### Crystals that contain aluminium screened for a given effective electron mass

Among 11 crystals that contain aluminium, we looked for a crystal with an effective electron mass of 0.870 mₑ, within 0.030 mₑ. Each candidate was calculated separately with mBJ in VASP 6.6.1. The geometries came from an earlier relaxation with r2SCAN.

The table below gives the minimum direct gap for each candidate, taken from calculations made earlier.

```
candidate            minimum direct gap (eV)
CaAlInTe2S2 (C2)                        3.02
AlInO3 (R32)                            4.69
Al2Ga2SiO8 (Cm)                         5.51
Rb2KAlF6 (Fm-3m)                       10.46
AlBiO3 (I4/mcm)                         2.73
LuHfAlO5 (Amm2)                         5.40
LiAlC2O6 (R-3)                          7.55
ScAl3Ga4N8 (Pm)                         3.82
Mg3Zn3Al4N8 (C2)                        3.28
YAlO3 (Imma)                            5.60
Al3CuAs2Te2 (P-4m2)                     1.32
```

Earlier results for crystals that contain aluminium showed that those with a larger minimum direct gap mostly had a larger effective electron mass, and this guided the choice of candidates.

The calculation for the first candidate, Mg3Zn3Al4N8, gave 0.287 mₑ. Since the value was too low, the next candidate had a larger minimum direct gap. This was LiAlC2O6, with a minimum direct gap of 7.55 eV, and it gave 1.443 mₑ. A linear estimate from the last two results placed the target near a minimum direct gap of 5.43 eV. The closest remaining candidate was LuHfAlO5 (5.40 eV), which gave 0.679 mₑ. From the last two results, a linear estimate pointed to a minimum direct gap of about 5.94 eV. Among the remaining candidates, YAlO3 was closest, with 5.60 eV, and its result was 0.890 mₑ. This was the crystal we had been looking for, and the search ended there.